A target effective electron mass: choosing among crystals of space group P3m1

To find which of 15 crystals of space group P3m1 has an effective electron mass of 1.010 mₑ, within 0.040 mₑ, we run AM05 calculations in SIESTA 5.4.2 on one candidate at a time. The structures themselves were relaxed with PBE, not with the method used for the values. Here is the band gap of each candidate, as found in earlier calculations.

```
candidate	band gap (eV)
MgZnCd2O4	0.40
AlGaInN3	0.87
TiSi3C4	0.99
Sc3AlGa2N6	2.58
MgZn4CdO6	0.47
ScAlInN3	0.93
Li3LaSeC	1.64
MgZn5O6	1.16
Zn3GeO4	0.64
GaAlN2	2.66
Sc3Al2BN6	2.67
KNa2Nb3O9	2.27
K2NaNb3O9	2.28
Y2Sc3AlN6	1.41
La2LuYO6	4.00
```

Earlier results for crystals of space group P3m1 show that those with a larger band gap mostly have a larger effective electron mass. We use this to guide the choice.

First comes ScAlInN3: 0.456 mₑ. Since the value is too low, the next candidate has a larger band gap: Sc3AlGa2N6 with 2.58 eV, giving 0.267 mₑ. The rule of thumb fails for Sc3AlGa2N6: its result moved away from the target. The band gap is not the whole story, so we go on. Since the value is too low, the next candidate has a larger band gap: Sc3Al2BN6 with 2.67 eV, giving 0.733 mₑ. That is too low, so the next crystal should have a larger band gap: La2LuYO6, with 4.00 eV. It gives 1.049 mₑ. This crystal meets the target within the tolerance, and the search ends after four runs.